## Search among crystals that contain sulfur for a target minimum direct gap

One candidate at a time, the minimum direct gap of 12 crystals that contain sulfur is calculated with HSE06@PBE in GPAW 26.7.0 until one comes to 1.403 eV, within 0.040 eV. All calculations start from structures previously relaxed with r2SCAN+rVV10. Each candidate's mean atomic mass is available in advance, as listed here.

| candidate | structure | mean atomic mass (u) |
|---|---|---|
| MgPbS2 | P3m1 | 74 |
| W2Te3S | Cm | 130 |
| HgPbS2 | P3m1 | 118 |
| Ge2SeS | Pmn2_1 | 64 |
| BePbS2 | P3m1 | 70 |
| MgSnP2S6 | C2 | 40 |
| Mo2Te3S | Cm | 101 |
| WS2 | P6_3/mmc | 83 |
| SnPbSeS | Amm2 | 109 |
| Sn2SeS | Pmc2_1 | 87 |
| B2S3 | R-3c | 24 |
| PbSnS2 | P3m1 | 98 |

The choice follows a trend seen in earlier results for crystals that contain sulfur: where the mean atomic mass is higher, the minimum direct gap is mostly smaller.

For MgSnP2S6, the first candidate, the minimum direct gap comes out as 2.935 eV.

This is too high, so the next candidate has a higher mean atomic mass: W2Te3S, with 130 u. It gives 1.367 eV.

The target value 1.403 eV is met by this crystal, and the search stops.